For SrZn2Sb2 (P-3m1), we look for the pressure that gives a mean nearest-neighbour distance of 2.793 Å, accepting a deviation of 0.003 Å. The runs are done with MACE 0.3.16 at the MACE-MPA-0 level. In this protocol, the allowed settings are fixed to 0, 1, 2 and 4 GPa. Intermediate settings cannot be run.

The starting point is 2 GPa, with a result of 2.821 Å. Known from physics: pressure usually brings the atoms closer together. With the current value too high, the search moves to 4 GPa and obtains 2.792 Å. The target is reached within the tolerance after two runs, and the search is complete.